### Screening of crystals of three elements for a target Debye temperature

Which of 10 crystals of three elements has a Debye temperature of 246.94 K within 10.00 K? To answer this, the Debye temperature was calculated candidate by candidate using PBEsol in VASP.

Earlier calculations give the following values of the volume per atom for the candidates.

<table>
<tr><th>candidate</th><th>structure</th><th>volume per atom (Å³)</th></tr>
<tr><td>K2PdAs2</td><td>Cmcm</td><td>27.5</td></tr>
<tr><td>In2TeSe</td><td>P4/mmm</td><td>27.0</td></tr>
<tr><td>InAuTe2</td><td>I-42d</td><td>32.6</td></tr>
<tr><td>NaCuO</td><td>P4/mmm</td><td>14.0</td></tr>
<tr><td>Zr2AlRu3</td><td>P-3m1</td><td>15.7</td></tr>
<tr><td>Y3ScSb4</td><td>Pm-3m</td><td>27.7</td></tr>
<tr><td>CaPdTe</td><td>I4_1md</td><td>24.4</td></tr>
<tr><td>In2PBr</td><td>Pmn2_1</td><td>26.6</td></tr>
<tr><td>TaRuAs</td><td>half-Heusler</td><td>17.2</td></tr>
<tr><td>Ta3NbP4</td><td>C2</td><td>15.5</td></tr>
</table>

Earlier results for crystals of three elements show that those with a larger volume per atom mostly have a lower Debye temperature. This trend guided the choice of candidates. The search starts with Zr2AlRu3, which gives 426.84 K. The value lies above the target. In2PBr, whose volume per atom is larger at 26.6 Å³, was calculated next and gives 180.96 K. Linear estimate: a volume per atom of about 23.7 Å³. Nearest remaining candidate: CaPdTe, with 24.4 Å³. Result: 195.48 K. A straight line through the last two points reaches the target at a volume per atom of about 16.6 Å³. Among the candidates not yet calculated, TaRuAs (17.2 Å³) is closest and yields 321.79 K. The search was stopped after four runs. According to the results so far and the rule used to select candidates, the sought crystal should have a volume per atom in the range 17.2 Å³ to 24.4 Å³. No untried candidate lies in this range, and the closest value obtained was 195.48 K, for CaPdTe.